The question addressed here is which of 15 crystals that contain carbon has a mean nearest-neighbour distance of 2.239 Å, within 0.020 Å. The mean nearest-neighbour distance is calculated with PET-MAD-S 1.6 in UPET 0.3.1 for one candidate at a time. Already known for each candidate is the mean atomic mass, which the following table lists.

```
candidate    structure  mean atomic mass (u)
HfWCN           Pmn2_1                 97.09
Y3CF5            P-62m                 41.52
TaNb2CN2         P-6m2                 67.80
Mo4C3             Cmmm                 59.98
Si2Ge5C3            Cm                 45.54
Zr2TaSiC4         P3m1                 54.94
Ta3MoC4          Pm-3m                 85.86
NbC             P6_3mc                 52.46
Hf3TiC4           Cmmm                 78.92
Hf2Mo3SiCN3       Imm2                 72.69
Si8GeC3             Pm                 27.78
Hf2Mo2CN3        P-6m2                 75.36
Y6Tl2SiC         Fm-3m                 98.23
Zr5Al2C3          R-3m                 54.61
SiSn3C4          P-43m                 54.03
```

Earlier results for crystals that contain carbon show that those with a higher mean atomic mass mostly have a larger mean nearest-neighbour distance, and this trend guides the choice of candidates. The search opens with Si8GeC3, for which the mean nearest-neighbour distance comes to 1.989 Å. The result is too low, so a candidate with a higher mean atomic mass is needed, and Zr2TaSiC4, at 54.94 u, gives 2.040 Å. The result lies below the target, so the next candidate should have a higher mean atomic mass. This is Hf3TiC4, whose mean atomic mass is 78.92 u, and it yields 2.268 Å. A linear estimate from the two latest results gives a mean atomic mass of about 75.87 u for the target, and Hf2Mo2CN3, which at 75.36 u comes nearest among the remaining crystals, gives 2.223 Å. It follows that this is the crystal being looked for, found after four runs.